### Minimum direct gap of crystals that contain fluorine: locating a target value

Which of the 10 crystals that contain fluorine has a minimum direct gap of 3.201 eV, within 0.100 eV, is found by calculating candidates in turn with LDA in Quantum ESPRESSO. The structures used here are those relaxed with PBE. The following table lists the mean atomic mass of the candidates, which is known beforehand.

| candidate | mean atomic mass (u) |
|---|---|
| CaPbF4 (R-3m) | 54 |
| PbF2 (fluorite) | 82 |
| BaSrF4 (R-3m) | 50 |
| SnF2 (P4_12_12) | 52 |
| ScTl3F6 (Fm-3m) | 77 |
| Cs2IF (R-3m) | 103 |
| LiScF4 (R-3m) | 21 |
| LiGaF4 (R-3m) | 25 |
| LiAlF4 (R-3m) | 18 |
| LiSbF4 (R-3m) | 34 |

Among crystals that contain fluorine, a higher mean atomic mass has mostly gone with a smaller minimum direct gap in earlier results. The search uses this as a guide.

For LiGaF4, the first candidate, the calculated minimum direct gap is 4.494 eV.

The last result is too high, so the next candidate has a higher mean atomic mass: CaPbF4, with 54 u. It gives 4.674 eV.

The rule of thumb fails for CaPbF4, whose result moved away from the target. So the mean atomic mass is not sufficient as a guide, and the search proceeds. To lower the result, PbF2 is taken next, with a higher mean atomic mass of 82 u. It gives 4.406 eV.

The value is above the target. The next candidate, Cs2IF, has a higher mean atomic mass of 103 u and yields 3.176 eV.

The tolerance is met, and the search ends with this crystal.